# Search over share of Te replaced by S for a target density in PdTe2 (Pa-3)

Calculations with PBE in Quantum ESPRESSO were used to establish at which share of Te replaced by S the density of PdTe2 (Pa-3) comes to 7.966 g/cm³, with a tolerance of 0.100 g/cm³. Runs can be carried out at 0, 12.5, 62.5, 87.5 and 100 % and at no other settings.

Starting at 12.5 % gave 7.684 g/cm³. As the result lies below the target and the trend is not yet known, a second point was calculated at 87.5 %, with the result 5.734 g/cm³. From a straight line through the last two points, the target is expected at approximately 2 %, so the nearest available setting, 0 %, was used next, giving 7.961 g/cm³. The target of 7.966 g/cm³ is thereby met within the tolerance, and the search was stopped.